### Setting the minimum direct gap of Al3SbAs2 (Cm) through the choice of biaxial strain in the (001) plane

We seek the biaxial strain in the (001) plane at which the minimum direct gap of Al3SbAs2 (Cm) reaches 1.06 eV within 0.01 eV, using calculations with LDA in SIESTA. Computations were restricted to 0, +1, +2 and +3 %.

Starting at +2 %, the result is 1.17 eV. Too high, but with one run the direction is unknown. A second run at +3 % gives 1.21 eV. A straight line through the last two runs reaches the target at about -0.7 %. The nearest available setting, 0 %, gives 1.06 eV. The result matches the target of 1.06 eV within tolerance, and no further runs are needed.